Calculations with PET-MAD-S 1.6, performed in UPET for one candidate at a time, are used to find which of 8 silver-doped crystals has a change in volume per atom of −1.58 % to within 0.10 %.

The table below lists the distance to the site's neighbours of the candidates, taken from earlier calculations.

```
candidate    crystal structure                                                                defect  mean distance to neighbours (Å)
LiHg3                 P6_3/mmc  Ag-doped, +1.2% biaxial strain in the (0001) plane, cell of 24 atoms                             3.12
ZnAl4Ni                   I422                                            Ag-doped, cell of 24 atoms                             2.59
CdPb3Te4                  R-3m                                            Ag-doped, cell of 32 atoms                             3.09
Sc4C3                    I-43d                                            Ag-doped, cell of 28 atoms                             2.35
Co2CuS4                 spinel                                            Ag-doped, cell of 28 atoms                             2.39
SnPbTeS                    R3m                                            Ag-doped, cell of 28 atoms                             3.05
Sn2Pb4Te5Se               P3m1                                            Ag-doped, cell of 36 atoms                             3.15
TaAl5CuW                P4/mmm                                            Ag-doped, cell of 32 atoms                             2.79
```

The choice of candidates is guided by earlier results for silver-doped crystals, in which a larger distance to the site's neighbours mostly accompanies a smaller change in volume per atom.

Ag-doped Sc4C3 is calculated first. Its change in volume per atom is −0.37 %. The value is above the target. A larger distance to the site's neighbours is therefore sought, and Ag-doped ZnAl4Ni (2.59 Å) is calculated next, giving 1.66 %. Against the expected tendency, Ag-doped ZnAl4Ni gives a value further from the target. This shows that the distance to the site's neighbours alone does not determine the outcome, and the search proceeds. As the result exceeds the target, the next candidate should have a larger distance to the site's neighbours. Ag-doped Sn2Pb4Te5Se, at 3.15 Å, is chosen and yields −1.52 %. This crystal therefore meets the target of −1.58 %, and the search concludes after three runs.